**Si3Sn (P-4m2) with the biaxial strain in the (001) plane varied to match a required in-plane stress**

For Si3Sn (P-4m2), the question was which biaxial strain in the (001) plane would bring the in-plane stress to 1.740 GPa, within 0.400 GPa. Runs with PBE in VASP were made to settle it. Only -3, -1.5, +1.5 and +3 % were open to calculation, so the answer had to be chosen from among these values.

At -3 %, the first calculation gave -4.233 GPa. Given a value that was too low, and given that more stretching needs more tensile stress, the search moved to -1.5 %. The calculation returned -2.024 GPa. The linear estimate from the last two runs was about +1.1 %. The closest setting available was +1.5 %, and it gave 1.802 GPa. The value was within the tolerance of the target, which ended the search.